# Going through crystals that contain aluminium for one with the wanted elastic constant C13

Looking for an elastic constant C13 of 82.3 GPa within 3.0 GPa among 13 crystals that contain aluminium, calculating one candidate at a time with PBE in the unnamed code. Below is the formation energy per candidate, as found in earlier calculations.

```
candidate   structure  formation energy (eV/atom)
LaAl3O6            R3                      −2.987
Al6BiSb5        P-4m2                      −0.131
Al2GaTlSb4      P-4m2                      −0.075
AlP          wurtzite                      −0.634
Lu2AlGaO6          R3                      −2.897
MgHfAl2O6      P4/mmm                      −2.610
AlGaAg2S4         I-4                      −0.646
AlInCdO4          R3m                      −1.849
Al2SbAs         P-4m2                      −0.299
Al5Mo          P6_322                      −0.245
LaSc2AlO6          R3                      −3.253
HfNbAlC         P-3m1                      −0.643
ScAlIn2O6       P-6m2                      −2.340
```

For crystals that contain aluminium, past results show formation energy and elastic constant C13 mostly moving in opposite directions: a higher formation energy, a lower elastic constant C13. That steers the search.

Starting with LaSc2AlO6: 93.3 GPa. Since the value exceeds the target, the next candidate is Lu2AlGaO6, whose formation energy is higher at −2.897 eV/atom. Its result is 72.4 GPa. Going by a linear estimate, the target sits at a formation energy of about −3.066 eV/atom. We ran LaAl3O6 (−2.987 eV/atom), the closest left, and got 84.3 GPa. This is the crystal we were looking for, found after three runs.